Finding the biaxial strain in the (100) plane that gives HfO2 (P2_1/c) a chosen volume per atom

At what biaxial strain in the (100) plane does the volume per atom of HfO2 (P2_1/c) reach 11.87 Å³, to within 0.05 Å³? We answer this with calculations using PBE in VASP 6.6.1. The choice is restricted to -3, -1.5, 0, +1.5 and +3 %, since these are the only settings at which a run can be made.

We begin at +3 % and obtain 12.12 Å³.

So far the value is too high. Physics gives a clear hint here: stretching a crystal usually gives it more volume. Following that hint, we move to 0 % and obtain 11.67 Å³.

A linear estimate from the last two runs puts the target near +1.3 %. The nearest setting we can use is +1.5 %, and it gives 11.89 Å³.

This result lies within the tolerance, which completes the search.